## Target volume per atom for C (diamond): scan of biaxial strain in the (001) plane

The volume per atom of C (diamond) is to reach 5.46 Å³ within 0.02 Å³. The biaxial strain in the (001) plane needed is found by calculations with PBEsol in the unnamed plane-wave code. Only the settings -1.5, 0, +1.5 and +3 % are available for runs.

The first run, at 0 %, gives 5.61 Å³.

The result is too high, and stretching a crystal usually gives it more volume. The search therefore continues with -1.5 %, giving 5.46 Å³.

That matches 5.46 Å³ within tolerance, and the search stops here, after two runs.